**Screening crystals that contain selenium for a chosen value of the band gap**

Calculations with r2SCAN in GPAW 26.7.0 are used, one candidate at a time, to find which of 8 crystals that contain selenium has a band gap of 1.32 eV to within 0.09 eV.

The following table gives the known mean atomic mass of every candidate.

<table>
<tr><th>candidate</th><th>structure</th><th>mean atomic mass (u)</th></tr>
<tr><td>Bi2Te2Se</td><td>R-3m</td><td>150</td></tr>
<tr><td>InSe</td><td>P-6m2</td><td>97</td></tr>
<tr><td>SnSeS</td><td>P3m1</td><td>77</td></tr>
<tr><td>ZrSeS</td><td>P3m1</td><td>67</td></tr>
<tr><td>MgSe</td><td>zinc blende</td><td>52</td></tr>
<tr><td>ZnCdSe2</td><td>P-4m2</td><td>84</td></tr>
<tr><td>MoSeS</td><td>P-3m1</td><td>69</td></tr>
<tr><td>Li2Se</td><td>antifluorite</td><td>31</td></tr>
</table>

As earlier results for crystals that contain selenium show, those with a higher mean atomic mass tend to have a smaller band gap, which serves as a guide in choosing candidates.

First, Bi2Te2Se is calculated, giving a band gap of 0.71 eV.

With the value too low, ZnCdSe2 follows, having a lower mean atomic mass of 84 u. It gives 1.28 eV.

Here the tolerance is met, and this crystal is the one that was looked for.